# Share of Ti replaced by Hf needed to reach a target mean nearest-neighbour distance in Ba2SrTi3O9 (Cmmm)

For Ba2SrTi3O9 (Cmmm), the question is which share of Ti replaced by Hf gives a mean nearest-neighbour distance of 2.1311 Å, within 0.0020 Å. Calculations with PBEsol, run in VASP 6.6.1, are used to answer it. The data set covers the settings 0, 33.3, 66.7 and 100 % and no others.

Run one is made at 33.3 %. It gives 2.1362 Å. Since the result is too high and a single run gives no direction, the next calculation is at 66.7 %. The result is 2.1600 Å. That moved away from the target. We therefore turn to the other side and try 0 %, obtaining 2.1305 Å. The value is within the tolerance, which completes the search after three runs.

The following table gathers the runs from the text above, kept in the order in which they were done.

```
share replaced (%)  mean nearest-neighbour distance (Å)
33.3                                             2.1362
66.7                                             2.1600
0                                                2.1305
```